For SiGe3 (P3m1), the elastic constant C12 depends on the biaxial strain in the (0001) plane. This search finds the biaxial strain in the (0001) plane that gives an elastic constant C12 of 64.3 GPa, within 2.0 GPa. The calculations are done with PBEsol in Quantum ESPRESSO 7.5. Calculations are restricted to the settings -4.5, -3, -1.5 and 0 %.

The first run is at 0 %. It gives 42.7 GPa. With -3 %, the second run gives 64.7 GPa. It is chosen because the first run, made at the end of the range, gave a value that is too low. Only one side of the range was left to search.

This value lies within the tolerance. The search is complete after two runs. An interpolation between the runs puts the exact value of 64.3 GPa at about -2.95 %.